A search among films that contain aluminium for a given band gap

The search covers 10 films that contain aluminium. The goal is a band gap of 2.51 eV, within 0.10 eV. Each candidate is calculated in turn with r2SCAN in the unnamed code. Earlier calculations give the mean nearest-neighbour distance for each candidate. They are listed below.

```
candidate          crystal structure                     film  mean nearest-neighbour distance (Å)
AlGa4As5(11-20)                  R3m                    8.0 Å                                2.432
GaAlAs2(110)                   I-42d                   14.0 Å                                2.440
ScAl2GaP4(110)                P4/mmm                   10.3 Å                                2.477
TiAlCu2(110)                    P4mm                    6.2 Å                                2.473
BaAl4(100)                    I4/mmm                   13.6 Å                                2.851
Hf2AlPt2Sb(110)                I-42d                    4.4 Å                                2.579
Zr2Al(101)                    I4/mcm                    4.2 Å                                2.848
GaAlN2(100)                    P-4m2                   11.0 Å                                1.876
ScAl6In2N9(11-20)                  –  10 Å, Sc at the surface                                1.897
AlGaO3(11-20)                    R-3                    9.9 Å                                1.846
```

Among films that contain aluminium, those with a larger mean nearest-neighbour distance mostly have a smaller band gap. Earlier results show this. The search uses it.

The search starts with AlGaO3(11-20), whose band gap is 3.03 eV. The value is too high. So the next pick is ScAl6In2N9(11-20), whose mean nearest-neighbour distance is larger, at 1.897 Å. It gives 1.94 eV. Since this falls short of the target, the search moves to a smaller mean nearest-neighbour distance. GaAlN2(100) has 1.876 Å and gives 2.45 eV. This crystal matches the target. The search ends after three runs.